Goal: find which of 14 films with (0001) faces has a maximum atomic spin moment of 1.765 μB, within 0.070 μB. The maximum atomic spin moment is calculated for one candidate at a time with PBE in FLEUR. Geometries come from an earlier relaxation with PBEsol.

From earlier calculations, density of states near the Fermi level for each candidate is as follows.

```json
[
  {"candidate": "Fe3Sn(0001)", "crystal structure": "P6_3/mmc", "film": "8.5 Å", "DOS within 0.2 eV of the Fermi level (states/eV per atom)": 0.7},
  {"candidate": "NiPt2(0001)", "crystal structure": "–", "film": "13 Å, Pt at the surface", "DOS within 0.2 eV of the Fermi level (states/eV per atom)": 1.4},
  {"candidate": "Co(0001)", "crystal structure": "P6_3/mmc", "film": "6.0 Å", "DOS within 0.2 eV of the Fermi level (states/eV per atom)": 1.3},
  {"candidate": "GaFe3(0001)", "crystal structure": "P6_3/mmc", "film": "8.2 Å", "DOS within 0.2 eV of the Fermi level (states/eV per atom)": 0.8},
  {"candidate": "FeCo2(0001)", "crystal structure": "P-3m1", "film": "6.1 Å", "DOS within 0.2 eV of the Fermi level (states/eV per atom)": 1.2},
  {"candidate": "FeCo(0001)", "crystal structure": "–", "film": "8 Å, Fe at the surface", "DOS within 0.2 eV of the Fermi level (states/eV per atom)": 1.2},
  {"candidate": "Ni(0001)", "crystal structure": "hcp", "film": "6.0 Å", "DOS within 0.2 eV of the Fermi level (states/eV per atom)": 2.0},
  {"candidate": "Co2Rh3(0001)", "crystal structure": "–", "film": "11 Å, Co at the surface", "DOS within 0.2 eV of the Fermi level (states/eV per atom)": 1.6},
  {"candidate": "Fe3Ru2(0001)", "crystal structure": "–", "film": "10 Å, Ru at the surface", "DOS within 0.2 eV of the Fermi level (states/eV per atom)": 1.2},
  {"candidate": "NiPtRh(0001)", "crystal structure": "–", "film": "13 Å, Rh at the surface", "DOS within 0.2 eV of the Fermi level (states/eV per atom)": 1.3},
  {"candidate": "NiPtIr(0001)", "crystal structure": "–", "film": "13 Å, Ir at the surface", "DOS within 0.2 eV of the Fermi level (states/eV per atom)": 1.5},
  {"candidate": "Pr2O3(0001)", "crystal structure": "P-3m1", "film": "5.9 Å", "DOS within 0.2 eV of the Fermi level (states/eV per atom)": 1.9},
  {"candidate": "Co2Cu5(0001)", "crystal structure": "–", "film": "14 Å, Co at the surface", "DOS within 0.2 eV of the Fermi level (states/eV per atom)": 0.7},
  {"candidate": "Mn3Fe3Sn2(0001)", "crystal structure": "–", "film": "8 Å, Fe at the surface", "DOS within 0.2 eV of the Fermi level (states/eV per atom)": 0.9}
]
```

Earlier results for films with (0001) faces show that those with a higher density of states near the Fermi level mostly have a smaller maximum atomic spin moment. This guides the choice.

A first calculation for Mn3Fe3Sn2(0001) gives 2.091 μB.

That is too high, so the next candidate should have a higher density of states near the Fermi level: FeCo2(0001), with 1.2 states/eV per atom, which gives 2.380 μB.

For FeCo2(0001) the value moved away from the target, against the rule of thumb. The density of states near the Fermi level alone does not decide, and the search continues. Since the value is too high, NiPtIr(0001) is tried next for its higher density of states near the Fermi level of 1.5 states/eV per atom. It gives 0.815 μB.

That is below the target, so the next candidate should have a lower density of states near the Fermi level: Co(0001), whose density of states near the Fermi level is 1.3 states/eV per atom. It gives 1.803 μB.

This is the crystal sought, and the search ends.